Exercise: which of 13 crystals that contain oxygen has a maximum lasting d-shell moment of 2.843 μB, within 0.200 μB? The maximum lasting d-shell moment is calculated one candidate at a time with PBEsol+DMFT in w2dynamics 1.1.5 on the bands of Quantum ESPRESSO 7.5. The geometries used here come from an earlier relaxation with HSE06. DMFT describes the paramagnet at 600 K. For each candidate, the maximum instantaneous d-shell moment from earlier calculations is:

| candidate | max. instantaneous moment of a d shell (μB) |
|---|---|
| TiGeN2O (Cc) | 1.3 |
| BaY2NiO5 (Immm) | 1.9 |
| SrCrO2 (P4/mmm) | 3.9 |
| TiO2 (Pbcn) | 1.2 |
| SrSc2TiO6 (P4/mmm) | 1.2 |
| La2NiO4 (I4/mmm) | 1.9 |
| SrCoGe2O6 (C2/c) | 2.9 |
| MgZrTiO5 (Cmc2_1) | 1.2 |
| Ca2ScRuO6 (Fm-3m) | 2.6 |
| Y2NiO4 (I4/mmm) | 1.9 |
| BaNbNO2 (P4mm) | 1.5 |
| La2InFeO6 (R-3) | 4.7 |
| CoAs2O6 (P-31m) | 2.9 |

The choice is guided by a trend seen in earlier results for crystals that contain oxygen: a larger maximum instantaneous d-shell moment mostly comes with a larger maximum lasting d-shell moment.

1. For SrCrO2, the first candidate, the calculation gives 3.818 μB.
2. This result is too high. A crystal with a smaller maximum instantaneous d-shell moment is tried next. That is SrCoGe2O6, with a maximum instantaneous d-shell moment of 2.9 μB. It gives 2.885 μB.

The result meets the target of 2.843 μB, so this is the crystal that was looked for.